Here the task is to find the biaxial strain in the (010) plane that brings the minimum direct gap of Mg3B2O6 (Pnnm) to 5.689 eV, with a tolerance of 0.010 eV. The runs are done with WC in SIESTA 5.4.2. Before these calculations, the structures had been relaxed with another method, namely PBEsol. I can only run the calculation at -1.5, -0.75, 0, +0.75 and +1.5 %, so I will restrict the search to these settings.

Starting at 0 %, I find 5.639 eV. Too low, then. I do not yet know which way to move, so I try -1.5 %, which gives 5.742 eV. A straight line through the last two runs reaches the target at about -0.73 %. The nearest setting available is -0.75 %, which gives 5.695 eV. That meets the target 5.689 eV within the tolerance, and I stop.